Adjusting the share of Cd replaced by Zn to obtain a target lattice parameter a for LiCdAs (half-Heusler)

Calculations with PBE in VASP were used to establish the share of Cd replaced by Zn at which LiCdAs (half-Heusler) attained a lattice parameter a of 6.260 Å, with a tolerance of 0.020 Å. The grid of settings comprised 0, 25, 50, 75 and 100 % only.

A first calculation was made at 0 % and gave 6.342 Å. Since the result from the extreme setting used first was too high, all remaining candidates lay on one side of it. The run with 50 % followed and yielded 6.157 Å. From the last two points, a linear estimate put the target at roughly 22 %. The closest setting, 25 %, was used next and gave 6.248 Å. This was within the tolerance, and the search ended.

Each calculation reported in this section appears in the table below, in the order in which it was run.

```
share replaced (%)  a (Å)
0                   6.342
50                  6.157
25                  6.248
```